We search 8 crystals of space group I4/mmm that contain tin for a maximum zone-centre phonon frequency without LO shift of 104 cm⁻¹, within 4 cm⁻¹. The calculations use r2SCAN in VASP. One candidate is done at a time. Earlier calculations give the volume per atom of each candidate:

| candidate | volume per atom (Å³) |
|---|---|
| Ag3Sn | 18.900 |
| NiAuSn | 17.296 |
| InNiSn | 19.422 |
| V2Sn | 15.706 |
| Au3Sn | 19.082 |
| Sn3Te2Se | 30.702 |
| Au2Sn | 20.130 |
| In3Sn | 26.660 |

The choice rests on earlier results for crystals of space group I4/mmm that contain tin. In these, the maximum zone-centre phonon frequency without LO shift mostly falls as the volume per atom rises. For NiAuSn, the first candidate, the calculation gives 199 cm⁻¹. Too high. Next comes a crystal with a larger volume per atom, In3Sn (26.660 Å³). Result: 103 cm⁻¹. The result is within the tolerance. The search ends with this crystal.